The task is to find, among 12 crystals that contain phosphorus, a crystal whose bulk modulus is 71 GPa within 1 GPa. Each candidate is calculated in turn with GFN1-xTB, using tblite.

Before the search, the mean nearest-neighbour distance of each candidate is known from previous calculations, as listed below.

| candidate | mean nearest-neighbour distance (Å) |
|---|---|
| Al5GaP5N (Cm) | 2.279 |
| AlGa3In2P6 (Pm) | 2.430 |
| Al4As3P (P3m1) | 2.398 |
| Ga8Sb2As3P3 (Pm) | 2.478 |
| In3BP4 (P-43m) | 2.268 |
| In5As3P2 (Imm2) | 2.595 |
| AlIn6As3P4 (R3m) | 2.546 |
| AlGa4As3P2 (I-4m2) | 2.444 |
| Al5GaAs3P3 (P31m) | 2.392 |
| Ga5InAs3P3 (P3m1) | 2.446 |
| AlB3P4 (P-4m2) | 2.067 |
| Ga5InAs3P3 (P31m) | 2.449 |

Earlier results hold a useful trend for crystals that contain phosphorus. Their bulk moduli mostly fall as their mean nearest-neighbour distances rise, so a larger mean nearest-neighbour distance points to a lower bulk modulus, and this guides the choice. First comes Ga5InAs3P3 (P3m1), whose bulk modulus is 65 GPa. The value falls short of the target. A crystal with a smaller mean nearest-neighbour distance is next, Al4As3P with 2.398 Å, and it gives 68 GPa. Joining the last two results by a straight line gives a mean nearest-neighbour distance of about 2.350 Å. Among those left, Al5GaAs3P3, at 2.392 Å, is nearest. Its result is 68 GPa. This is too low, so the next candidate has a smaller mean nearest-neighbour distance: Al5GaP5N, at 2.279 Å. It gives 71 GPa. This is the crystal sought. It was found after four runs.